# Finding the biaxial strain in the (010) plane that gives Mg5ZnO6 (C2/m) the wanted volume per atom

At which biaxial strain in the (010) plane does the volume per atom of Mg5ZnO6 (C2/m) come to 9.256 Å³, within 0.020 Å³? Calculations with rigid-ion Morse in LAMMPS 22 Jul 2025 answer this. The available settings are limited to -1.5, -0.75, 0, +0.75 and +1.5 %, and no runs are possible between or beyond them.

The first run, at +1.5 %, gives 9.644 Å³.

So far the result is too high. It is known that stretching a crystal usually gives it more volume, and this points to +0.75 % as the next setting. That run gives 9.545 Å³.

Drawing a straight line through the last two results gives about −1.44 % for the target. The closest setting that can be run is −1.5 %. It gives 9.263 Å³.

That result is close enough to 9.256 Å³, and the search stops.